# Finding the strain along [100] under uniaxial stress that gives SiO2 (rutile) a chosen transverse strain

Here is our question. At which strain along [100] under uniaxial stress does the transverse strain of SiO2 (rutile) reach 0.85 %, within 0.08 %? We answer it with BKS calculations in LAMMPS. Keep in mind that only a few settings are available. They are -3, -1.5, +1.5 and +3 %.

The first run is at +3 %. It gives −0.71 %. The current value is too low. Here the physics helps, since a crystal that is stretched in one direction usually shrinks across it. The next setting is therefore −1.5 %. It gives 0.39 %. A linear estimate from the last two runs points to about −3.4 %. We cannot use that exact value. The closest setting is −3 %, and it gives 0.80 %. The result is close enough to the target of 0.85 %. We can stop the search now.